Target: a strain normal to the plane of -2.04 %, within 0.30 %, for BaMoO4 (I4_1/a). Setting varied: biaxial strain in the (001) plane. Method: HSE06 in VASP. The accessible settings are limited to -3, -1.5, +1.5 and +3 %.

The search starts at -3 %, which gives 3.13 %.

So far the result is too high. Because a crystal that is stretched in a plane usually gets thinner across it, the search moves to -1.5 %. The result there is 1.53 %.

By a linear estimate the target lies at about +1.8 %. The run at +1.5 %, the nearest setting, gives -1.47 %.

The last step went the right way but not far enough. The next run, further on at +3 %, gives -2.87 %.

No available setting reaches -2.04 % within tolerance. The target lies between the results for +1.5 % and +3 %, and +1.5 % is the closer, at -1.47 %. A linear estimate places the target at about +2.1 %.